Which pressure gives Na3Y3Se5S (Cm) a band gap of 1.91 eV, within 0.01 eV? To find out, we calculate the band gap with optB88-vdW in VASP at several settings. Before these calculations, the structures were relaxed with a different method, r2SCAN. Only the settings 0, 1, 2 and 4 GPa are open to calculation, and no values in between can be tried.

The first run, at 0 GPa, gives 1.93 eV.

Starting at an end of the range gave a value that was too high. That leaves a single direction to search in, and the next choice is 1 GPa. It yields 1.88 eV.

Between 0 GPa and 1 GPa the result passes 1.91 eV, but there is no setting in between to try, and neither end lies close enough. We report 0 GPa as the closest, with 1.93 eV. A linear estimate places the target near 0.4 GPa.